This search looks for the pressure that brings the lattice parameter a of Al2B3PN4 (Cm) to 21.92 Å, to within 0.04 Å, using rev-vdW-DF2 calculations in VASP. The set of permitted settings is limited to 0, 1.5, 3, 4.5 and 6 GPa.

At 4.5 GPa, the first run yields 21.72 Å. It is known that pressure usually shortens the lattice parameters. As the value so far is too low, 1.5 GPa is the appropriate next setting. It yields 22.15 Å.

A straight line through the last two runs reaches the target at about 3.1 GPa. The nearest available setting is 3 GPa, which gives 21.92 Å. The target of 21.92 Å is met within the tolerance after three runs.